To identify which of 9 crystals that contain bismuth has a Fermi velocity of 4.2 ×10⁵ m/s within 0.3 ×10⁵ m/s, we compute the Fermi velocity of individual candidates sequentially with rev-vdW-DF2 in VASP 6.6.1. For every candidate, the mean atomic mass is available beforehand and is summarized in the table.

```
candidate,structure,mean atomic mass (u)
VGe2Bi,R3m,101.3
GePbBi2,R3m,174.4
In2BiAs,P4mm,128.4
HgBiS2,P3m1,118.4
NbBiCl,P3m1,112.4
CdSnBiSb,Pmm2,140.5
GaInBiN,P3m1,101.9
VBiCl,P3m1,98.5
SiPbBiSb,R3m,141.5
```

The choice of the next candidate is informed by earlier results for crystals that contain bismuth, in which the Fermi velocity tends to be higher where the mean atomic mass is higher. For the first candidate, CdSnBiSb, the calculation yields 6.9 ×10⁵ m/s. The result being too high, the search proceeds to HgBiS2, whose mean atomic mass of 118.4 u is lower. It returns 4.3 ×10⁵ m/s. Its result meets the target of 4.2 ×10⁵ m/s, so this is the crystal that was looked for.